Finding a crystal with a chosen maximum zone-centre phonon frequency without LO shift among crystals of three elements

Target: maximum zone-centre phonon frequency without LO shift of 1627.93 cm⁻¹ ± 20.00 cm⁻¹ among 10 crystals of three elements. Candidates are calculated one by one with PBE in VASP 6.6.1. The table lists the mean nearest-neighbour distance of each candidate, taken from earlier calculations.

```
candidate  structure  mean nearest-neighbour distance (Å)
InBP2           P3m1                                 2.14
TiAlAg          P3m1                                 2.84
MnCdS2          P3m1                                 2.46
HgAs2O6        P-31m                                 1.93
MgAl2O4          R3m                                 1.88
LiCrRu2      Heusler                                 2.52
Na2ZnO2         Ibam                                 2.13
Ba2TeO          P3m1                                 2.79
Cd3Hg2Te5        R3m                                 2.87
Sr2FeH6        Fm-3m                                 1.85
```

For crystals of three elements, earlier results link mean nearest-neighbour distance and maximum zone-centre phonon frequency without LO shift: where the mean nearest-neighbour distance is larger, the maximum zone-centre phonon frequency without LO shift is mostly lower. This sets the order of the search.

First candidate: Na2ZnO2, maximum zone-centre phonon frequency without LO shift 486.43 cm⁻¹. The result is too low. Moving to a smaller mean nearest-neighbour distance, Sr2FeH6 at 1.85 Å gives 1636.04 cm⁻¹. This crystal meets the target within the tolerance. The search stops here.